We look for the pressure at which Ti2MoN3 (Immm) has a volume per atom of 9.632 Å³. A deviation of up to 0.020 Å³ is accepted. Each run is a PBE calculation with VASP. The list of possible settings is fixed: 0, 4, 8 and 12 GPa. Runs at other settings are not possible.

The search begins at 12 GPa, with a result of 9.407 Å³. So far the result is too low. From physics, pressure lowers the volume per atom. The next setting is chosen on the side this points to. 4 GPa gives 9.639 Å³. This matches 9.632 Å³ within the tolerance. No further runs are needed.